# Determination of the thickness of a hydrogen-capped film with (110) faces required for a target electron affinity in SiC (zinc blende)

Calculations at the PBEsol level with GPAW 26.7.0 were used to find the thickness of a hydrogen-capped film with (110) faces for which the electron affinity of SiC (zinc blende) equals 3.50 eV to within 0.04 eV. Runs can be performed only at the settings 6.2, 10.8, 15.4 and 20 Å, and no intermediate values are accessible.

The first calculation, performed at 10.8 Å, yielded 3.39 eV. The first result is below the target, so a second point at 15.4 Å was calculated to find the direction of change. A value of 3.50 eV was obtained. The target of 3.50 eV is thus met within the tolerance, and the search was concluded after two runs.